Target: a maximum zone-centre phonon frequency without LO shift of 993.11 cm⁻¹, within 3.00 cm⁻¹, for ZnSiN2 (P3m1). Setting varied: pressure. Method: PBE in VASP 6.6.1. Calculations are available only at 0, 3, 6 and 9 GPa.

Starting at 0 GPa, the value is 985.17 cm⁻¹. An extreme setting was tried first and returned a value below the target. The search continues on the one side left, with 6 GPa, which gives 1014.22 cm⁻¹.

A straight line through the last two runs reaches the target at about 1.6 GPa. The nearest available setting, 3 GPa, gives 1000.09 cm⁻¹. No available setting reaches 993.11 cm⁻¹ within tolerance. The target lies between the results for 0 GPa and 3 GPa, and 3 GPa is the closer, at 1000.09 cm⁻¹. A linear estimate places the target at about 1.6 GPa.